## Finding the strain along [0001] under uniaxial stress that gives Hf2WMo3N6 (P3m1) a chosen mean nearest-neighbour distance

The aim is to find the strain along [0001] under uniaxial stress giving Hf2WMo3N6 (P3m1) a mean nearest-neighbour distance of 2.2064 Å, accurate to 0.0008 Å. Each run is an r2SCAN calculation in VASP. Any answer must be taken from the settings that can actually be run, which are -1.6, -0.8, 0, +0.8 and +1.6 %.

Starting at 0 %, the result is 2.2043 Å. The value so far is too low. Since stretching a crystal usually moves its atoms apart, the next run moves to +1.6 %, which gives 2.2113 Å.

A linear estimate from the last two runs gives about +0.48 %. The nearest setting we can use is +0.8 %, and it yields 2.2083 Å. No setting meets the tolerance. The target of 2.2064 Å lies between the results for 0 % and +0.8 %, which are neighbours among the available settings, but neither is close enough. The nearer of the two is +0.8 %, at 2.2083 Å. A straight line between the two results reaches the target at about +0.42 %.